Target: a lattice parameter c of 15.003 Å ± 0.020 Å for MgZn2O3 (P6_3mc). Parameter varied: pressure. Method: r2SCAN, GPAW. Calculations can be carried out at the following settings only: 0, 3, 6 and 12 GPa.

The first run is made at 0 GPa and gives 15.478 Å. At this stage the result is too high, and pressure usually shortens the lattice parameters. Setting 3 GPa is therefore run next. It gives 15.352 Å.

Drawing a straight line through the two latest results puts the target near 11.3 GPa, so the next run is at 12 GPa. It gives 15.000 Å. This is within the tolerance, and the search ends.